# Screening crystals that contain zirconium by phonon-limited resistivity at 300 K

Target: a phonon-limited resistivity at 300 K of 11.57 μΩ cm, within 1.00 μΩ cm. Candidates: 12 crystals that contain zirconium. Each is calculated in turn with r2SCAN, using the unnamed plane-wave code.

Known Fermi velocities of the candidates, from earlier calculations:

| candidate | structure | mean Fermi velocity (×10⁵ m/s) |
|---|---|---|
| MgZr3 | I4/mmm | 2.494 |
| YZrN2 | R-3m | 8.392 |
| LiZr | CsCl type | 3.327 |
| ZrTaN2 | P-6m2 | 4.595 |
| ZrB | rock salt | 6.843 |
| ZrHfC2 | P-6m2 | 6.272 |
| ZrTaGe2 | P4/mmm | 4.896 |
| ScZrN2 | R-3m | 8.157 |
| ZrTaC2 | P-4m2 | 5.971 |
| ZrNbC2 | P4/mmm | 7.079 |
| ZrNbMo2 | Heusler | 5.428 |
| ZrHfN2 | R-3m | 8.560 |

In earlier results for crystals that contain zirconium, Fermi velocities and phonon-limited resistivities at 300 K mostly move in opposite directions. A higher Fermi velocity thus suggests a lower phonon-limited resistivity at 300 K.

For ZrNbMo2, the first candidate, the phonon-limited resistivity at 300 K is 12.93 μΩ cm.

To lower the result, the next crystal has a higher Fermi velocity: ZrTaC2, 5.971 ×10⁵ m/s, giving 17.83 μΩ cm.

Against the rule of thumb, the result for ZrTaC2 lies further from the target. Fermi velocity alone does not decide the outcome, and the search goes on. Since the value is too high, the next candidate has a higher Fermi velocity: ZrB, with 6.843 ×10⁵ m/s. Result: 11.05 μΩ cm.

After three runs, ZrB meets the target with 11.05 μΩ cm.